### Required strain along [001] under uniaxial stress for a given mean nearest-neighbour distance of Fe3Ni2 (C2/m)

This memo records a search for the strain along [001] under uniaxial stress at which Fe3Ni2 (C2/m) reaches a mean nearest-neighbour distance of 2.4254 Å, give or take 0.0020 Å. All runs use PET-OMat-S in UPET 0.3.1. The settings open to me are -2.25, -1.5, -0.75 and 0 %. Nothing in between can be run.

At 0 % the result is 2.4293 Å. Status: the value is too high. From physics, stretching a crystal usually moves its atoms apart. I therefore ran -1.5 % next, which returned 2.4199 Å. A linear estimate from the last two points puts the target near -0.62 %. I ran the closest setting, -0.75 %, and got 2.4287 Å. Conclusion: no available setting gives 2.4254 Å within tolerance. The results for -1.5 % and -0.75 %, which sit next to each other, fall on either side of it. -0.75 % comes closest with 2.4287 Å. Interpolating linearly between the two, I expect the target at about -1.03 %.